Task: find the pressure at which MgSiN2 (I-42d) has a density of 3.22 g/cm³ ± 0.01 g/cm³, using PBEsol in CP2K. You can run the calculation at 0, 2.5, 5 and 7.5 GPa, but at no other setting.

Starting point: 5 GPa, giving 3.18 g/cm³.

The value so far is too low. Since pressure raises the density, the next setting is 7.5 GPa, which gives 3.22 g/cm³.

That meets the target 3.22 g/cm³ within the tolerance. Search complete after two runs.